**Target density among crystals of three elements**

The aim is to find a crystal among 16 crystals of three elements whose density is 5.32 g/cm³, accurate to 0.30 g/cm³. Candidates are run one at a time with LDA in VASP.

The following table lists the candidates together with their mean atomic mass, known beforehand.

| candidate | mean atomic mass (u) |
|---|---|
| ZrPbN2 (P3m1) | 81.6 |
| CoPdO2 (R-3m) | 49.3 |
| TaCrC2 (P-6) | 64.2 |
| LaAlPb (I4_1md) | 124.4 |
| HfTeS (P3m1) | 112.7 |
| TiAl4Cu (I4/mmm) | 36.6 |
| Ti3Ga3In2 (P-6m2) | 72.8 |
| Mn3FePt12 (P4/mmm) | 160.1 |
| CoPtSi4 (P4/mmm) | 61.1 |
| Co3NiSi8 (Pm-3m) | 38.3 |
| AlBiO3 (cubic perovskite) | 56.8 |
| Mg3ZnO4 (P3m1) | 25.3 |
| TiMnCo2 (Heusler) | 55.2 |
| ZrHfS4 (P-6m2) | 66.3 |
| CsZn2Al2 (I4/mmm) | 63.5 |
| Lu3In2N5 (C2/m) | 82.5 |

For crystals of three elements, previous results suggest that the density is usually higher when the mean atomic mass is higher. This steers the search.

For CsZn2Al2, the first candidate, the calculated density is 4.55 g/cm³. This is below the target, so we move to a crystal with a higher mean atomic mass, namely Ti3Ga3In2 (72.8 u), which gives 7.07 g/cm³. From a straight line through the last two results, the mean atomic mass we want is about 66.3 u. The nearest remaining candidate is ZrHfS4 (66.3 u), giving 5.32 g/cm³. That makes this the crystal we were after, and the search is complete.